Question: at which pressure does the density of TiSnPb2O6 (P4/mmm) reach 8.847 g/cm³, within 0.020 g/cm³? Calculations with PET-MAD-S 1.6 in UPET 0.3.1 are used to answer it. The settings at which a run can be performed are 0, 3, 6 and 9 GPa, and no intermediate values are available.

The first run, at 0 GPa, gives 8.715 g/cm³.

3 GPa is chosen next because the value so far is too low and pressure raises the density. It gives 8.861 g/cm³.

This meets the target of 8.847 g/cm³ within the tolerance, and the search is complete after two runs.

Between the runs, the interpolated setting for exactly 8.847 g/cm³ is about 2.71 GPa.